Tuning the volume per atom of NbSe2 (CdI2 type) by biaxial strain in the (0001) plane

We seek the biaxial strain in the (0001) plane that brings the volume per atom of NbSe2 (CdI2 type) to 20.7 Å³. The tolerance is 0.1 Å³. Calculations use PBE+D3(BJ) in VASP. Calculations are available only at -3, -2, -1 and 0 %.

The first run, at −3 %, gives 19.8 Å³. So far the value is too low. The next setting is −1 %, chosen because stretching a crystal usually gives it more volume. It gives 20.4 Å³.

The last two runs suggest, by a straight line, about 0.0 %. The closest setting we can use is 0 %. It yields 20.7 Å³. The target is reached within the tolerance. In total, three runs were made.